We search 13 crystals that contain selenium for an effective electron mass of 0.679 mₑ within 0.020 mₑ. The effective electron mass of each candidate is calculated separately with PBEsol in VASP. The table below gives the minimum direct gap of each candidate. All values come from earlier calculations.

```json
[
  {"candidate": "La4SeS3O4 (Cm)", "minimum direct gap (eV)": 1.692},
  {"candidate": "Mg3Zn4Se4S3 (Imm2)", "minimum direct gap (eV)": 1.813},
  {"candidate": "Cd4Te3Se (P3m1)", "minimum direct gap (eV)": 0.322},
  {"candidate": "Al2Ag2SeS3 (C2)", "minimum direct gap (eV)": 1.628},
  {"candidate": "SiSe2 (P3_221)", "minimum direct gap (eV)": 1.601},
  {"candidate": "Li2H6SeSO10 (P1)", "minimum direct gap (eV)": 4.057},
  {"candidate": "Mg4Te3Se (P-4m2)", "minimum direct gap (eV)": 2.104},
  {"candidate": "Mg4Cd3Se3S4 (R3m)", "minimum direct gap (eV)": 1.203},
  {"candidate": "K6NbPSe8 (R3)", "minimum direct gap (eV)": 1.847},
  {"candidate": "Si3GeSeN4O (P1)", "minimum direct gap (eV)": 3.603},
  {"candidate": "MgPb2TeSe2 (P-3m1)", "minimum direct gap (eV)": 0.727},
  {"candidate": "MgZn7Se2S6 (P3m1)", "minimum direct gap (eV)": 1.519},
  {"candidate": "CdPb3Se3S (R3m)", "minimum direct gap (eV)": 0.338}
]
```

Earlier results are available for crystals that contain selenium. They show that the effective electron mass mostly rises with the minimum direct gap, so a larger minimum direct gap points to a larger effective electron mass. This guides the selection.

The search starts with SiSe2, which gives 0.424 mₑ.

Too low a result calls for a larger minimum direct gap. The candidate Mg4Te3Se, at 2.104 eV, gives 0.189 mₑ.

Against expectation, the result for Mg4Te3Se is further from the target. The minimum direct gap gives only a rough guide. Since the value is too low, Li2H6SeSO10 is taken next for its larger minimum direct gap of 4.057 eV. The result is 0.891 mₑ.

The last two results, joined by a straight line, point to a minimum direct gap of about 3.467 eV. Si3GeSeN4O is nearest among those left (3.603 eV) and gives 0.683 mₑ.

This crystal is the one that was sought. Its value matches the target of 0.679 mₑ within the tolerance.